### Locating a target minimum direct gap for ZrHfSi2O8 (I-4m2) by scanning the biaxial strain in the (001) plane

This work finds, by PBE calculations with ABINIT, the biaxial strain in the (001) plane for which the minimum direct gap of ZrHfSi2O8 (I-4m2) equals 5.147 eV to within 0.030 eV. Crystal structures were relaxed beforehand with LDA. Runs are available at -3, -1.5, 0, +1.5 and +3 % and at no intermediate values.

At -3 %, the initial calculation yields 5.652 eV.

An initial calculation at the limit of the range gave a value above the target. Only settings in one direction are therefore left, and 0 % follows with 5.350 eV.

A straight line through the last two runs reaches the target near +2.0 %. The nearest available setting, +1.5 %, gives 5.150 eV.

The result agrees with the target of 5.147 eV within the tolerance, and the search is complete.